# Pressure as a control on the linear thermal expansion coefficient at 300 K of InTe (rock salt)

For InTe (rock salt), the question is which pressure yields a linear thermal expansion coefficient at 300 K of 15.31 ×10⁻⁶/K within 0.50 ×10⁻⁶/K. Calculations with PBEsol, carried out in VASP, provide the answer. No settings other than 0, 1.5, 3 and 6 GPa were considered in the runs.

We begin at 0 GPa, where the calculation yields 19.86 ×10⁻⁶/K. A value that is too high at the very end of the range leaves only one direction open. The search accordingly moves to 3 GPa, where the result is 14.24 ×10⁻⁶/K.

Because the target falls between the results at 0 GPa and 3 GPa, the next choice is 1.5 GPa, lying in between, which returns 16.79 ×10⁻⁶/K. Between the adjacent settings 1.5 GPa and 3 GPa, the results enclose the target of 15.31 ×10⁻⁶/K, but each lies outside the tolerance, so no setting qualifies. The closest result, 14.24 ×10⁻⁶/K, comes from 3 GPa. A linear estimate puts the crossing at about 2.4 GPa.